We determine the biaxial strain in the (001) plane at which SrTa2Bi2O9 (I4/mmm) has a density of 9.18 g/cm³. The tolerance is 0.01 g/cm³. Calculations use PET-OMAD-S as implemented in UPET. Calculations are available only at -3, -2, -1 and 0 %.

At -3 %, the first calculation yields 9.27 g/cm³.

The current result is too high. It is known that stretching a crystal usually lowers its density. This points to -2 %, which yields 9.18 g/cm³.

It matches 9.18 g/cm³ within the tolerance. The search ends after two runs.